At which pressure does the density of SrWO4 (I4_1/a) come to 6.8 g/cm³, within 0.1 g/cm³? This was determined from rev-vdW-DF2 calculations performed in CP2K 2026.2. Runs are available at 0, 2.5, 5, 7.5 and 10 GPa and at no other settings.

The search started at 0 GPa, where the value obtained was 6.2 g/cm³. The next setting, 2.5 GPa, was selected on physical grounds: the value so far was too low, and pressure raises the density. This run gave 6.5 g/cm³. From a linear estimate through the last two runs, the target should be reached at roughly 5.0 GPa. At 5 GPa, the closest accessible setting, the value was 6.6 g/cm³. The last two results, joined by a straight line, point to about 10.0 GPa. A calculation at the nearest available setting, 10 GPa, gave 7.0 g/cm³. A linear estimate based on the last two runs places the target near 7.5 GPa. We therefore calculated at 7.5 GPa, the closest available setting, and obtained 6.8 g/cm³. The result is within the tolerance, and no further runs were needed. In total the search took five runs.

For reference, the runs described above are summarised below in chronological order.

| pressure (GPa) | density (g/cm³) |
|---|---|
| 0 | 6.2 |
| 2.5 | 6.5 |
| 5 | 6.6 |
| 10 | 7.0 |
| 7.5 | 6.8 |